Search over biaxial strain in the (0001) plane for a chosen in-plane stress of B2PN (P3m1)

An in-plane stress of -3.93 GPa, within 0.80 GPa, is targeted for B2PN (P3m1) by varying the biaxial strain in the (0001) plane. All runs were made in VASP 6.6.1 with PBEsol. Runs can only be performed at the following settings: -1.5, -0.75, +0.75 and +1.5 %.

The first run, at -1.5 %, gives -7.93 GPa. The value so far is too low. Since more stretching needs more tensile stress, the next run uses -0.75 %, which gives -4.25 GPa. The result is close enough to the target of -3.93 GPa, and two runs were needed in total.